Calculations with PET-OMAD-S, performed in UPET, were used to establish at which share of As replaced by N the Young's modulus of GaAs (zinc blende) came to 159.3 GPa within a tolerance of 7.0 GPa. Only the settings 0, 25, 50, 75 and 100 % were accessible to the calculations.

Starting at 25 %, the calculation gave a value of 115.4 GPa. The value was below the target. To establish the direction of change, a second run was made at 75 %, and it gave 173.1 GPa.

Since the target fell between the values at 25 % and 75 %, an intermediate setting, 50 %, was chosen next. The result was 154.6 GPa. The value was within the tolerance, so the search concluded after three runs. Exactly 159.3 GPa would be reached, by interpolation between the runs, at about 56.4 %.